I searched for the thickness of a film with (110) faces at which the electron affinity of MgSiN2 (I-42d) comes to 2.971 eV, with a tolerance of 0.020 eV, running PBE in VASP. The crystal structures come from a prior PBEsol relaxation. Runs are only possible at 4.9, 8.1, 11.4 and 14.7 Å, so I'll stick to those.

My first run was at 11.4 Å, which gives 2.605 eV. The value is below the target, and with a single point I can't tell the direction, so I tried 4.9 Å next, which gives 2.985 eV. That is within the tolerance, so I stopped there.